Screening of crystals that contain aluminium by minimum direct gap

Calculations with vdW-DF-cx in VASP were made, one candidate at a time, to find which of 13 crystals that contain aluminium had a minimum direct gap of 1.006 eV within 0.080 eV. Relaxation of the structures had been done with PBE, ahead of the calculations listed here. The candidates, with their mean atomic mass as already known:

```
candidate          mean atomic mass (u)
AlGa4As5 (Cm)                      68.0
AlGaTlP3 (Imm2)                    65.7
AlIn2P3 (P3m1)                     58.3
Al2GaAsN2 (P2_1)                   37.8
AlGa2As3 (Imm2)                    65.2
Al5As2P3 (Imm2)                    37.8
AlIn2BN4 (I-42m)                   40.4
Al2GaSbN2 (P2_1)                   45.6
Y2ScAlN4 (R-3m)                    38.2
Al2GaPN2 (P2_1)                    30.4
YAlIn2N4 (I-42m)                   50.2
ScAlIn2N4 (I-42m)                  44.7
AlPO4 (P2_1)                       20.3
```

For crystals that contain aluminium, a higher mean atomic mass had mostly gone with a smaller minimum direct gap in earlier results, and this was used to decide which candidate to try.

1. First, Al2GaAsN2 was calculated: 2.009 eV.
2. Since the value exceeded the target, Al2GaSbN2, with its higher mean atomic mass of 45.6 u, was taken next, giving 1.137 eV.
3. The value was above the target. A higher mean atomic mass was needed, and YAlIn2N4, at 50.2 u, gave 1.350 eV.
4. Against the rule of thumb, YAlIn2N4 took the result further from the target. The mean atomic mass was clearly not the only factor, and the search continued. Being too high, the result pointed to a higher mean atomic mass. AlIn2P3 (58.3 u) was calculated next and gave 1.026 eV.

Its result matched 1.006 eV within the tolerance, which made it the crystal looked for.